The aim here is to find the biaxial strain in the (001) plane at which Co2Mo (cubic Laves) has a density of 9.99 g/cm³, to within 0.03 g/cm³, using PBEsol in GPAW. Runs are only possible at the following settings: -2.4, -1.2, 0, +1.2 and +2.4 %.

A first calculation at 0 % yields 10.13 g/cm³. It is well established that stretching a crystal usually lowers its density. With the current value too high, the sensible next choice is +2.4 %, and it yields 9.85 g/cm³.

A straight line through the last two runs reaches the target at about +1.2 %. The nearest available setting is +1.2 %, which gives 9.99 g/cm³. That is within the tolerance, so the search stops here.